The task is to find the strain along [001] under uniaxial stress that brings the density of MoSiGe (I4mm) to 7.49 g/cm³, within 0.01 g/cm³. Each run is a calculation with PBE in CP2K. Only the settings -1.5, -0.75, 0, +0.75 and +1.5 % are available for the calculations.

A first calculation at −1.5 % yields 7.53 g/cm³.

The value so far is too high. We know that stretching a crystal usually lowers its density. This tells us which side to search. The next setting is −0.75 %, and it gives 7.49 g/cm³. That is close enough to 7.49 g/cm³. No further run is needed.